To see at which biaxial strain in the (0001) plane Se (P3_221) attains a mean nearest-neighbour distance of 2.513 Å, within 0.001 Å, we run a sequence of calculations with PBEsol+D3 in SIESTA 5.4.2. We should keep in mind that runs can only be made at the following settings: -1.6, -0.8, 0, +0.8 and +1.6 %.

We begin at 0 % and obtain 2.507 Å.

We are too low, but one run does not show which direction raises the value. A second run at +1.6 % gives 2.499 Å.

The step led away from the target, so we switch to -0.8 % on the other side, which gives 2.510 Å.

The straight line through the two most recent results crosses the target close to -1.45 %. So we run at -1.6 %, the nearest setting, and get 2.514 Å.

This is within the tolerance, and the search is complete after four runs.

The following table gathers the runs from the preceding steps, kept in their original order.

```json
[
  {"strain (%)": 0, "mean nearest-neighbour distance (Å)": 2.507},
  {"strain (%)": 1.6, "mean nearest-neighbour distance (Å)": 2.499},
  {"strain (%)": -0.8, "mean nearest-neighbour distance (Å)": 2.510},
  {"strain (%)": -1.6, "mean nearest-neighbour distance (Å)": 2.514}
]
```